For WMoSe4 (P-6m2), we look for the biaxial strain in the (0001) plane at which the maximum zone-centre phonon frequency without LO shift equals 344 cm⁻¹ to within 1 cm⁻¹. Each run uses PBE+D3(BJ) in VASP. The available runs cover 0, +1.5, +3 and +4.5 % and no other settings.

We start at 0 % and obtain 349 cm⁻¹. Run one was made at the edge of the available settings. Its value was too high, which leaves settings on one side only. Setting +1.5 % comes next and gives 344 cm⁻¹. With this, the target is met and the search is complete.